### Search over share of As replaced by P for the target volume per atom of RbCd4As3 (R-3m)

At which share of As replaced by P does the volume per atom of RbCd4As3 (R-3m) reach 27.068 Å³, within 0.100 Å³? We answer this with PBE calculations in SIESTA. Our setup supports runs at 0, 16.7, 50, 83.3 and 100 % only.

The search begins at 100 %, with a result of 26.007 Å³.

The first run uses a setting at the end of the available range and gives a value that is too low. Only settings on one side remain, so the next run uses 50 %, which gives 27.073 Å³.

With the result inside the tolerance around the target of 27.068 Å³, the search finishes after two runs.

Interpolating between the runs puts exactly 27.068 Å³ at about 50.2 %.